## Search among crystals that contain bismuth by formation energy

Calculations with MACE-MPA-0 in MACE, done for one candidate at a time, are used to find which of 9 crystals that contain bismuth has a formation energy of -2.3765 eV/atom, within 0.0800 eV/atom. Earlier calculations give the following values of volume per atom for the candidates.

| candidate | structure | volume per atom (Å³) |
|---|---|---|
| NaBiSe2 | Fd-3m | 27.5 |
| Na4Ta2NbBiO12 | I4/mmm | 13.2 |
| Bi2O3 | P-3m1 | 15.8 |
| TaBiO4 | Cmmm | 14.6 |
| BaReBiSb | I4/mmm | 29.7 |
| Mg2BiSb3O12 | Cmm2 | 12.0 |
| Bi4SbIO4 | C2/m | 21.2 |
| La2Al3BiO9 | P-3m1 | 11.1 |
| Rb6BiAs | P4/mmm | 42.4 |

For crystals that contain bismuth, earlier results point to a trend: a larger volume per atom mostly comes with a higher formation energy. The choice of candidates follows it.

For La2Al3BiO9, the first candidate, the result is -3.0202 eV/atom. With the value below the target, TaBiO4 is tried next for its larger volume per atom of 14.6 Å³. The result is -2.2875 eV/atom. Linear estimate from the last two results: a volume per atom of about 14.2 Å³. Nearest among those left is Na4Ta2NbBiO12 with 13.2 Å³. Its result is -2.3210 eV/atom. This is the crystal that was looked for, and the search ends here.